**Which of the carbon-doped crystals has the substitution energy we need**

To find a crystal with a substitution energy of 0.54 eV (within 0.10 eV) among 13 carbon-doped crystals, I ran PBE calculations in Quantum ESPRESSO 7.5, one candidate after another.

The candidates' changes in volume per atom, from calculations done earlier, are set out in this table:

```
candidate,crystal structure,defect,change in volume (%)
Si5GeN8,Pm,"C-doped, cell of 28 atoms",1.26
Hf3Ge3N8,R3,"C-doped, cell of 28 atoms",1.27
TaN,NiAs type,"C-doped, cell of 36 atoms",0.15
Al3PN2,P3m1,"C-doped, cell of 24 atoms",0.02
YB2,P6/mmm,"C-doped, −1% biaxial strain in the (0001) plane, cell of 24 atoms",-0.17
Mg2SiGeN4,Pc,"C-doped, cell of 32 atoms",1.08
Al2PN,R3m,"C-doped, cell of 28 atoms",-4.59
Si5Ge7N16,P1,"C-doped, cell of 28 atoms",1.22
Ca2HN,P-3m1,"C-doped, cell of 36 atoms",1.43
Sc2InN3,P-3m1,"C-doped, cell of 24 atoms",0.97
ScAlN2,R-3m,"C-doped, cell of 28 atoms",0.96
Ge3N4,I-43d,"C-doped, cell of 28 atoms",1.03
YScAlN3,P3m1,"C-doped, cell of 24 atoms",1.11
```

I chose candidates with one trend in mind: in earlier results for carbon-doped crystals, those with a larger change in volume per atom tend to have a higher substitution energy.

First up was C-doped Ge3N4, at 2.05 eV. Since the result is above the target, I picked C-doped YB2, whose change in volume per atom is smaller, at −0.17 %. It came out at 0.50 eV. This crystal fits the target, so no further candidates needed checking.